The aim is to identify, among 8 single layers, a crystal with an electron affinity of 3.33 eV within 0.07 eV, calculating the electron affinity of one candidate after another with SCAN in GPAW. Structural relaxation was done separately, with rev-vdW-DF2, prior to the calculations reported here. Earlier calculations give the band gap of each candidate, as listed in the table below.

```
candidate	band gap (eV)
Ge2SeS	1.480
BN	5.245
InBr	2.899
WTe2	1.193
PtSnSe4	1.101
GeSe	1.249
MoTe2	1.213
BSb	0.464
```

Earlier results for single layers show that those with a larger band gap mostly have a smaller electron affinity, and this guides the choice of candidates.

The crystal MoTe2 comes first, and its electron affinity turns out to be 3.76 eV. To bring the result down, a crystal with a larger band gap is needed, and Ge2SeS, with a band gap of 1.480 eV, gives 3.32 eV. This meets the target of 3.33 eV within the tolerance, so this crystal is the match, after two runs.